**Finding the pressure at which TiRuBi2O6 (C2/m) reaches a given density**

Question: which pressure gives TiRuBi2O6 (C2/m) a density of 9.385 g/cm³, to within 0.040 g/cm³? Runs with UPET 0.3.1 at the PET-OMat-S level settle it. The possible settings are 0, 4, 8, 12 and 16 GPa, and no others.

Starting at 4 GPa, we obtain 8.829 g/cm³. The current value is too low. Pressure raises the density, so 8 GPa is the next choice, and it gives 9.059 g/cm³. A linear estimate from the last two runs puts the target at about 13.7 GPa, so we run the closest setting, 12 GPa, and get 9.273 g/cm³. Continuing in the same direction to 16 GPa gives 9.463 g/cm³, since the last step was not enough. The search ends without a match. The target, 9.385 g/cm³, lies between the results for the neighbouring settings 12 GPa and 16 GPa, yet both miss it by more than the tolerance. 16 GPa comes closest, at 9.463 g/cm³. Linear interpolation puts the target near 14.4 GPa.